### Which of the films that contain copper has the wanted work function

Which of 10 films that contain copper has a work function of 4.60 eV, within 0.03 eV? The work function is calculated with PBE in VASP 6.6.1, one candidate at a time.

For each candidate the mean nearest-neighbour distance is already known from earlier calculations:

```
candidate,crystal structure,film,mean nearest-neighbour distance (Å)
TiCu(11-20),–,"8 Å, Ti at the surface",2.4781
CoCu2(110),fluorite,5.9 Å,2.3637
AlCu2Ru2(001),–,"7 Å, Cu at the surface",2.5948
Zn2CuAg(110),P4/mmm,6.4 Å,2.6032
CuAg2Sn(100),Pmmn,7.1 Å,2.8620
InNiCu(11-20),P3m1,10.6 Å,2.5762
CuP2(001),P2_1/c,3.5 Å,2.2104
AlCuRu(110),–,"8 Å, Ru at the surface",2.4375
NiCuTe2(10-10),P-3m1,14.3 Å,2.6290
CuAuSb2(10-10),P-3m1,3.8 Å,2.6670
```

Among films that contain copper, a larger mean nearest-neighbour distance mostly goes with a smaller work function, according to earlier results. We use this to choose the next candidate. The first candidate is CuP2(001), with a work function of 4.92 eV. Too high. A larger mean nearest-neighbour distance should help, so the next candidate is CoCu2(110), with a mean nearest-neighbour distance of 2.3637 Å. It gives 4.60 eV. This is the crystal we were looking for, so the search ends here.